Among 8 crystals that contain copper, one is wanted with an effective electron mass of 0.48 mₑ, give or take 0.01 mₑ. The effective electron mass comes from PBEsol+U calculations in SIESTA, run for one candidate at a time.

Earlier calculations already give the minimum direct gap for every candidate, as listed here.

```
candidate    structure  minimum direct gap (eV)
ScInCu2O4         C2/m                      1.4
CuInS2        P6_3/mmc                      1.2
BaSrCu2S2F2       P4mm                      2.1
AlGaCu2O4        P-3m1                      2.6
ScIn2Cu3O6       P-3m1                      1.2
GaInCu2O4        P-3m1                      1.4
ScAlCu2O4        P-3m1                      2.7
GaIn2Cu3O6       P-3m1                      1.2
```

Earlier results for crystals that contain copper show that those with a larger minimum direct gap mostly have a larger effective electron mass, which helps guide the choice.

First up is GaInCu2O4, with a result of 0.39 mₑ. That is below the target. Next comes BaSrCu2S2F2, with a larger minimum direct gap of 2.1 eV, and it gives 0.40 mₑ. The value falls short, so the search turns to AlGaCu2O4, whose minimum direct gap is larger at 2.6 eV. Its result is 0.48 mₑ. That is close enough to 0.48 mₑ, which makes this the crystal the search was after.